The goal is the biaxial strain in the (0001) plane that brings the effective electron mass of MoTe2 (P6_3/mmc) to 0.502 mₑ, with a tolerance of 0.005 mₑ. The runs use LDA in FLEUR. The crystal structures come from a prior relaxation with rev-vdW-DF2. The search is limited to the settings -1.5, -0.75, 0, +0.75 and +1.5 %.

The search begins at −1.5 %, with a result of 0.440 mₑ.

The first run uses a setting at the end of the available range and gives a value that is too low. Only settings on one side remain, so the next run uses −0.75 %, which gives 0.461 mₑ.

From a linear estimate on the last two points, the target lies at about +0.71 %. The run at the nearest setting, +0.75 %, gives 0.505 mₑ.

The target of 0.502 mₑ is met within the tolerance, so no further run is needed.